Which of 13 crystals that contain hafnium has a mean nearest-neighbour distance of 2.535 Å, within 0.040 Å? Candidates were calculated one at a time with PBE in CP2K 2026.2.

The mean atomic mass of each candidate was already known and is listed below.

| candidate | mean atomic mass (u) |
|---|---|
| HfCo2RhIr3As4 (Amm2) | 116 |
| HfSi2GeO8 (Cmm2) | 36 |
| HfTiSi2Ge2 (C2) | 71 |
| SrHfC4 (C2/m) | 52 |
| BaHfAg2O4 (C2/m) | 74 |
| HfTa2V4N7 (C2/m) | 60 |
| HfO2 (P3_221) | 70 |
| HfSiSe4 (P-4m2) | 87 |
| Hf3SnO8 (P-4m2) | 65 |
| ZrHf2GeO8 (Pmm2) | 54 |
| KLuHf2Se6 (Amm2) | 104 |
| Hf2SiGeO8 (Cm) | 49 |
| HfTi2VSi4 (Pmm2) | 55 |

Previous results for crystals that contain hafnium indicated that the mean nearest-neighbour distance mostly rose with the mean atomic mass, those with a higher mean atomic mass having a larger mean nearest-neighbour distance. The search followed this.

The first candidate was HfO2, with a mean nearest-neighbour distance of 1.939 Å. The result was too low. Next came KLuHf2Se6, with a higher mean atomic mass of 104 u, which gave 2.710 Å. Drawing a straight line through the last two results gave a mean atomic mass of about 96 u. HfSiSe4, at 87 u, was closest among those left and gave 2.558 Å. Its result matched 2.535 Å within the tolerance, which made it the crystal looked for.